**The formation energy across crystals that contain tungsten: a search for one value**

Which of 14 crystals that contain tungsten has a formation energy of -0.390 eV/atom, within 0.060 eV/atom? We calculate the formation energy with PBE+D3(BJ) in GPAW 26.7.0, one candidate at a time. The table lists the volume per atom of every candidate, taken from earlier calculations.

```
candidate  structure  volume per atom (Å³)
ReW3Se7S        P3m1                19.290
HfW3S8         P-6m2                18.273
WTeS          P6_3mc                20.305
WMoO4             Cm                11.423
TiWTe2S2       P-6m2                20.483
TaWS4          P-6m2                18.090
WMoAs2I2          Pm                22.411
WSeS            P3m1                18.543
ReWS4             Cm                17.135
PtWS4          P-6m2                18.035
WMo3Se2S6      P-6m2                17.861
ZrWTeSe3        P3m1                22.532
TaWO4          P-6m2                11.961
W3SnSe7S        P3m1                20.591
```

For crystals that contain tungsten, earlier results link a larger volume per atom to a higher formation energy in most cases. We let this steer the search. The first candidate is TiWTe2S2. It gives -0.669 eV/atom. Since the value lies below the target, we move to a larger volume per atom and take WMoAs2I2, at 22.411 Å³. It yields 0.005 eV/atom. The last two results, on a straight line, place the target at a volume per atom near 21.281 Å³. W3SnSe7S lies closest with 20.591 Å³ and gives -0.420 eV/atom. The result lies within the tolerance of the target, which makes this the crystal we seek.